To find which of 12 crystals that contain titanium reaches a density of 5.20 g/cm³ (within 0.10 g/cm³), candidates were run one by one with r2SCAN in VASP.

Listed below is the mean atomic mass of each candidate, known in advance.

```
candidate       structure  mean atomic mass (u)
TiTaNb2N4            P4mm                 58.83
Ti2InN           P6_3/mmc                 56.14
HfTiF6              Fm-3m                 42.54
Sc2TiNbAg4           Pmm2                 82.77
Ti3Nb3Al2C4         P-3m1                 43.69
ScTi2N3              Immm                 30.45
TiRhAs       half-Heusler                 75.23
La4HfTi3O14          R-3m                 50.08
Zr2Ti3N5           I4/mmm                 39.61
ZrTi5C2N2              C2                 38.26
TiRuSb2O6            C2/m                 48.85
TiNb2CN2             P3m1                 45.62
```

For crystals that contain titanium, earlier results link a higher mean atomic mass to a higher density in most cases. The choice of candidates follows that trend.

1. Run 1: TiTaNb2N4, with 9.34 g/cm³.
2. Too high. Moving to a lower mean atomic mass, the next candidate is ScTi2N3 (30.45 u), which gives 5.02 g/cm³.
3. Next, Zr2Ti3N5, picked for its higher mean atomic mass of 39.61 u because the last value was too low. It returns 6.15 g/cm³.
4. With the result too high, the search moves to ZrTi5C2N2, whose mean atomic mass is 38.26 u, a lower value. It yields 5.22 g/cm³.

That matches the target of 5.20 g/cm³, and the search ends after four runs.